Question: at which biaxial strain in the (001) plane does the minimum direct gap of Sc2GeTe2Se2 (I-4m2) reach 0.567 eV, within 0.008 eV? Calculations with r2SCAN in VASP are used to find out. Structures used here were first relaxed at the PBEsol level. We can set up runs at -0.8, 0, +0.8 and +1.6 % and at no other setting.

First run at 0 %: 0.512 eV.

Too low so far, and one run does not show which way to go. A second run at −0.8 % gives 0.455 eV.

The last two runs, joined by a straight line, put the target near +0.77 %. Next is +0.8 %, the nearest available, with 0.566 eV.

That meets the target: +0.8 %, with 0.566 eV, after three runs.

For reference, here is the full list of runs so far, oldest first.

```
strain (%)  minimum direct gap (eV)
0                             0.512
−0.8                          0.455
0.8                           0.566
```